At what thickness of a film with (100) faces does the density of states near the Fermi level of Cr2AlB2 (Cmmm) reach 0.513 states/eV per atom, within 0.003 states/eV per atom? We answer this with PBEsol calculations in Quantum ESPRESSO 7.5. Runs are limited to 4.4, 5.8, 7.3 and 8.7 Å, and no intermediate settings are available.

The first run, at 8.7 Å, gives 0.506 states/eV per atom.

A value that is too low at the outermost setting leaves only one direction for the search. The next run therefore used 7.3 Å, and the value obtained was 0.514 states/eV per atom. This agrees with the target of 0.513 states/eV per atom within the tolerance, and the search ends after two runs.